## Screening sheets that contain lead for a target ionisation energy

Target: an ionisation energy of 7.0 eV, within 0.1 eV, among 12 sheets that contain lead. Each candidate is calculated in turn with HSE06@PBE in GPAW. Structures used here had been relaxed beforehand with PBE. The table below lists the band gap of each candidate, taken from earlier calculations.

| candidate | band gap (eV) |
|---|---|
| SnPbI4 | 2.8 |
| Sn2Pb2S3O | 2.5 |
| Pb4SO3 | 2.6 |
| PbSe | 1.7 |
| Pb2SO | 2.2 |
| CdSn2PbCl8 | 3.6 |
| PbI2 | 3.2 |
| PbPS3 | 2.8 |
| PbSb2Te4 | 1.2 |
| SnPbBr4 | 3.0 |
| Pb4S3O | 1.5 |
| SnPbCl4 | 3.3 |

Among sheets that contain lead, a larger band gap has mostly gone with a higher ionisation energy in earlier results, and the search uses this as a guide.

Starting with CdSn2PbCl8 gives an ionisation energy of 7.5 eV.

Next, SnPbCl4, picked for its smaller band gap of 3.3 eV because the last value was too high. It returns 7.4 eV.

A straight line through the last two results puts the target at a band gap of about 2.1 eV. Of the remaining candidates, Pb2SO comes nearest (2.2 eV), and it gives 4.9 eV.

Next, SnPbBr4, picked for its larger band gap of 3.0 eV because the last value was too low. It returns 7.1 eV.

Since this crystal fits, the search stops after four runs.